This section searches 12 crystals that contain carbon for a bulk modulus of 127.1 GPa, with a tolerance of 6.0 GPa. The calculations use PET-OMat-S in UPET 0.3.1 and proceed candidate by candidate.

Earlier calculations give the formation energy of every candidate. These values are collected in the following table.

| candidate | formation energy (eV/atom) |
|---|---|
| Si4PbC5 (P3m1) | 0.25 |
| Ni3HgC (Pm-3m) | 0.10 |
| Ti2TaAlC2 (P6_3/mmc) | -0.78 |
| Zr2CN (P4/mmm) | -1.42 |
| Nb2PbC (P6_3/mmc) | -0.31 |
| Zr4Al2CN (P312) | -0.93 |
| SnC (P6_3mc) | 0.74 |
| HfNbCN (I4_1md) | -1.12 |
| HfNbC2 (P4/mmm) | -0.78 |
| TaNb3Si4C8 (I-4m2) | 0.19 |
| ZnCdC2S6 (R-3) | 0.04 |
| Zr3HfC2N2 (Pmm2) | -1.43 |

Among crystals that contain carbon, a higher formation energy has in earlier results mostly gone together with a lower bulk modulus. The search draws on this tendency.

Starting with Ti2TaAlC2, we obtain 167.8 GPa. The result exceeds the target. We therefore turn to Nb2PbC, whose formation energy of -0.31 eV/atom is higher. Its value is 130.9 GPa. The result falls within the tolerance around the target. This crystal is therefore the one looked for, found after two runs.